## Lattice parameter b of TiAl2CoNi2 (Amm2) as a function of pressure

This search looks for the pressure that gives TiAl2CoNi2 (Amm2) a lattice parameter b of 3.9665 Å, with a tolerance of 0.0030 Å. All runs use MS2 in VASP 6.6.1. Runs are available only at 0, 4, 8 and 12 GPa.

The run at 0 GPa comes first and gives 4.0321 Å. So far the value was too high. The next setting, 8 GPa, lies on the side indicated by the fact that pressure usually shortens the lattice parameters. Its result was 3.9881 Å.

By a straight line through the two latest values, the target lies at about 11.9 GPa. At 12 GPa, the nearest setting, the result is 3.9664 Å. The value is close enough to the target, so no further run is needed. The search took three runs.